Share of N replaced by C required for a given lattice parameter c in ZrN (NiAs type)

The share of N replaced by C at which ZrN (NiAs type) attains a lattice parameter c of 5.471 Å, within 0.002 Å, is sought through calculations with PBEsol in Quantum ESPRESSO. Values exist only at 0, 5.56, 12.5 and 25 %, with no intermediate settings.

Run one, at 0 %, gives 5.438 Å.

Since the result at the extreme setting was already too low, the search continues on the one remaining side with 12.5 %, which gives 5.450 Å.

The last step went the right way but not far enough, so 25 % is next, giving 5.471 Å.

This is within the tolerance of the target, and the search ends.